Among 12 crystals of space group R-3, we seek one whose band gap equals 5.7 eV within 0.2 eV, evaluating the candidates one after another with r2SCAN+rVV10 in VASP. The calculations start from structures that had already been relaxed with PBEsol. For each candidate, the mean atomic mass is already available, as shown in the following table.

```
candidate  mean atomic mass (u)
HfCdB2O6                     41
SICl                         65
Ba2TaBiO6                    76
SeICl                        80
Li8PbO6                      24
La2AlFeO6                    46
ScAl3O6                      22
MnGeO3                       35
La2PtGeO6                    64
La2CrNiO6                    48
YAl3O6                       27
MgAg2C2O6                    33
```

Earlier results for crystals of space group R-3 show that those with a higher mean atomic mass mostly have a smaller band gap, and this guided the choice of candidates. The first candidate is Li8PbO6, whose band gap comes out as 3.1 eV. Since the result lies below the target, we turn to a crystal with a lower mean atomic mass, namely ScAl3O6 (22 u), which yields 5.7 eV. Since this result lies within the tolerance, the crystal is the one sought, and no further candidates were needed.